We want the strain normal to the plane of BaO (rock salt) to equal 1.95 %, within 0.20 %. The setting we vary is the biaxial strain in the (001) plane. Each run is a PBEsol calculation in the unnamed plane-wave code. Only the following settings can be chosen for a run: -2.4, -1.2, +1.2 and +2.4 %.

The first run is at -1.2 %. It gives 0.91 %. The current value is too low. Here the physics helps, since a crystal that is stretched in a plane usually gets thinner across it. The next setting is therefore -2.4 %. It gives 1.87 %. This result is within the tolerance. No more runs are needed.